Tuning the density of ZnHg3TeSe2S (Pm) by biaxial strain in the (001) plane

The density of ZnHg3TeSe2S (Pm) should come to 7.468 g/cm³, within 0.020 g/cm³. The biaxial strain in the (001) plane that achieves this is sought with PBEsol in VASP 6.6.1. Runs are possible only at -2, -1, 0, +1 and +2 %.

Run one: 0 %, giving 7.374 g/cm³.

So far the result is too low, and stretching a crystal usually lowers its density. That points to -1 %, which gives 7.456 g/cm³.

Close enough to 7.468 g/cm³. The search stops after two runs.